I looked for the thickness of a film with (100) faces that brings the minimum direct gap of WO3 (P4/ncc) to 1.8 eV, within 0.1 eV, using PBE in SIESTA 5.4.2 and trying one setting after another. The settings open to us are 5.3, 8, 10.7 and 13.4 Å, and no other values can be run.

My starting point was 10.7 Å, and the result there was 1.4 eV. Since the result was too low and one point alone gives no direction, I added a run at 5.3 Å, which came out at 2.7 eV.

I then tried 8 Å, between 5.3 Å and 10.7 Å, since the target lies between the results at those two settings. The result was 1.8 eV. Since this lies within the tolerance, the search was complete after three runs.

Here are all the runs I just described, in the order I made them:

| thickness (Å) | minimum direct gap (eV) |
|---|---|
| 10.7 | 1.4 |
| 5.3 | 2.7 |
| 8 | 1.8 |